Setting the density of MgZnTe2 (P-4m2) by variation of biaxial strain in the (001) plane

Calculations with PBEsol, performed in Quantum ESPRESSO, were used to establish at which biaxial strain in the (001) plane the density of MgZnTe2 (P-4m2) came to 4.82 g/cm³ within a tolerance of 0.01 g/cm³. Only the settings -4.5, -3, -1.5 and 0 % were accessible to the calculations.

The initial setting was 0 %, for which 4.69 g/cm³ was obtained. The current value was too low, and because stretching a crystal usually lowers its density, the search turned to the side this implied. At -1.5 % the result was 4.75 g/cm³. A linear estimate from the last two runs placed the target near -3.3 %. The run was made at the closest available setting, -3 %, and gave 4.82 g/cm³. This met the target of 4.82 g/cm³ within the tolerance, and no further runs were made.

The table below lists each of these runs in the order in which it was performed.

| strain (%) | density (g/cm³) |
|---|---|
| 0 | 4.69 |
| -1.5 | 4.75 |
| -3 | 4.82 |